Out of 9 films that contain gallium, I looked for one with an electron affinity of 3.987 eV, within 0.020 eV. Each candidate was calculated in turn using vdW-DF in SIESTA 5.4.2. All structures had first been relaxed with PBE, and these relaxed structures were then used for the calculations.

The band gap of each candidate is already known from earlier calculations and is listed in the table below.

```
candidate,crystal structure,film,band gap (eV)
GaN(110),zinc blende,4.8 Å,1.2
AlGaO3(100),C2/m,5.9 Å,3.0
Al6Ga4As5P5(100),–,"8 Å, P at the surface",1.4
Ga2In3As4P(11-20),R3m,6.3 Å,0.6
AgGaS2(110),I-42d,8.2 Å,1.8
Ga2SbP(11-20),R3m,4.1 Å,1.5
Al3Ga2As5(100),–,"8 Å, As at the surface",1.4
Al6Ga4Sb5As5(100),–,"8 Å, Sb at the surface",0.8
AlGa4As5(010),Cm,6.1 Å,0.5
```

For films that contain gallium, earlier results suggest that a larger band gap usually goes with a smaller electron affinity. This trend helped to decide which candidate to try next.

1. I began with AlGa4As5(010), which gives 4.591 eV.
2. The value is above the target, so the next candidate has a larger band gap. This is AgGaS2(110) (1.8 eV), which gives 4.193 eV.
3. Since the result is too high, I moved to AlGaO3(100), whose band gap is larger at 3.0 eV, and this gives 3.992 eV.

This is close enough to 3.987 eV to meet the tolerance, so this crystal is the one that was wanted.